At which biaxial strain in the (001) plane does the band gap of Al4AsP3 (Cm) come to 1.77 eV, within 0.02 eV? This is determined with r2SCAN in GPAW. Prior to these calculations, the structures had been relaxed with PBE. Calculations are available for 0, +1.2, +2.4 and +3.6 % only.

The first calculation, at 0 %, results in 1.83 eV.

The first run was made at the extreme setting and gave a value that is too high, so only settings on one side remain. The next run, at +2.4 %, gives 1.64 eV.

The target is estimated at about +0.8 % by a straight line through the last two points. A run at +1.2 %, the nearest available setting, gives 1.76 eV.

This result lies within the tolerance, so no further runs are made.